Which of 9 crystals of space group C2/m that contain oxygen has a density of 6.56 g/cm³? A deviation of up to 0.20 g/cm³ is accepted. The density is computed with PBE in VASP, for one crystal after another. The search uses the known mean atomic mass of each candidate, given below.

| candidate | mean atomic mass (u) |
|---|---|
| LuAlSi2O7 | 33.65 |
| Cr2PbAs2H2O10 | 36.65 |
| LiAg3Ir2O6 | 67.58 |
| V3CrO8 | 27.73 |
| AlIn2Cu3O6 | 45.27 |
| Bi4TeSeO4 | 110.65 |
| TaMnO4 | 49.98 |
| CsLuS2O8 | 41.67 |
| NbNO | 40.97 |

Among crystals of space group C2/m that contain oxygen, a higher mean atomic mass mostly goes with a higher density. The search uses this to choose the next candidate. The first calculation is for Cr2PbAs2H2O10. The density is 5.15 g/cm³. The value is too low. TaMnO4 is calculated next, because its mean atomic mass of 49.98 u is higher. The result is 6.33 g/cm³. The value falls short of the target. A crystal with a higher mean atomic mass is chosen next: LiAg3Ir2O6, at 67.58 u. It gives 8.57 g/cm³. The search ends without a match. The results so far and the search rule place the wanted mean atomic mass between 49.98 u and 67.58 u. None of the untried candidates has a value in that range. The closest result was for TaMnO4, with 6.33 g/cm³.